The task is to find the biaxial strain in the (0001) plane at which the mean nearest-neighbour distance of HfTi4Se7S3 (P3m1) reaches 2.5345 Å, within 0.0020 Å. Calculations with PBE+D3(BJ) in GPAW 26.7.0 answer this. Calculations are available only at -2.4, -1.2, 0, +1.2 and +2.4 %.

The starting point is 0 %. There the value is 2.5154 Å. A result that is too low calls for a change of setting. The change is chosen because stretching a crystal usually moves its atoms apart. +2.4 % is taken next. It yields 2.5332 Å. This value is close enough to the target. The search is complete.